Selecting a candidate by minimum optical phonon frequency from crystals of space group P4mm that contain phosphorus

To find which of 11 crystals of space group P4mm that contain phosphorus reaches a minimum optical phonon frequency of 108.7 cm⁻¹ (within 2.0 cm⁻¹), candidates were run one by one with PET-OMat-S in UPET.

From earlier calculations, the bulk modulus of each candidate is:

| candidate | bulk modulus (GPa) |
|---|---|
| Ba2Pd4Si3P | 76.7 |
| Ba2Pd4Ge3P | 70.5 |
| Ru4GeP | 224.6 |
| Li4Mn4As3P | 65.5 |
| Ba2Pd4As3P | 58.8 |
| Cr2Cu2AsP | 111.0 |
| Ba2Pd4Sb3P | 49.5 |
| BaPd2AsP | 58.8 |
| Co2Cu2AsP | 156.0 |
| Ba2Pd4Bi3P | 49.0 |
| Hf2Ge2PI | 81.5 |

Earlier results for crystals of space group P4mm that contain phosphorus show that those with a higher bulk modulus mostly have a higher minimum optical phonon frequency. This guides the choice of candidates.

The first candidate is Ba2Pd4Bi3P, and its minimum optical phonon frequency comes out as 33.8 cm⁻¹.

Next, Ru4GeP, picked for its higher bulk modulus of 224.6 GPa because the last value was too low. It returns 107.6 cm⁻¹.

Since this crystal fits, the search stops after two runs.